This section determines, by calculation with PBEsol in VASP 6.6.1, the biaxial strain in the (001) plane that gives HfMoO5 (Pm) a strain normal to the plane of 0.400 % to within 0.070 %. At settings other than -1.5, -0.75, +0.75 and +1.5 %, no runs could be done.

At -1.5 %, the first calculation yields 0.833 %. It is known that a crystal that is stretched in a plane usually gets thinner across it. With the current value too high, the search therefore moves to -0.75 %, where the result is 0.389 %. With this value the tolerance is met, and the search is complete. The interpolated setting for exactly 0.400 % is about -0.769 %.